Picking out one of the crystals that contain germanium with a given density

The task is to find, among 12 crystals that contain germanium, a crystal with a density of 15.72 g/cm³, to within 0.30 g/cm³, calculating one candidate at a time with PET-OMAD-S in UPET 0.3.1.

The table below gives the mean atomic mass, which we already have for each candidate.

```
candidate             mean atomic mass (u)
GePbP2 (I-42d)                        85.4
Si3GeO8 (P-4)                         23.7
Ge2Pb (P3m1)                         117.5
NiGe2 (fluorite)                      68.0
Cs2Ge2Br3Cl3 (P-4m2)                  75.7
SiGeAs8C4 (P-43m)                     53.4
PdPt5Ge3 (Amm2)                      144.4
HfSi3Ge2N8 (C2)                       37.1
ZnAg2GeTe4 (I-4)                     108.0
NbV2WGe8 (Pmmm)                       80.0
Cu2HgGeS4 (I-42m)                     66.1
TiGeO3 (P4mm)                         33.7
```

We lean on earlier results for crystals that contain germanium here, which show that those with a higher mean atomic mass mostly also have a higher density. First up is TiGeO3, which gives 4.47 g/cm³. The value is too low. The next choice is therefore PdPt5Ge3, which has a higher mean atomic mass of 144.4 u, and its result is 15.92 g/cm³. That matches the target of 15.72 g/cm³, so this is the crystal the search was after.